Search over biaxial strain in the (001) plane for Mn3Co3Sn2 (P-4m2), target density of states near the Fermi level 1.16 states/eV per atom within 0.01 states/eV per atom, using WC in FLEUR MaX-R8.1. Geometries come from an earlier relaxation with PBEsol. The settings are limited to -2.4, -1.6, -0.8 and 0 %.

Beginning at -1.6 %: 1.19 states/eV per atom.

The result is too high. To find the direction, a run at -2.4 % follows: 1.22 states/eV per atom.

By a linear estimate the target lies at about -0.80 %. Next run at -0.8 %, the nearest setting: 1.16 states/eV per atom.

This is within tolerance, and the search ends after three runs.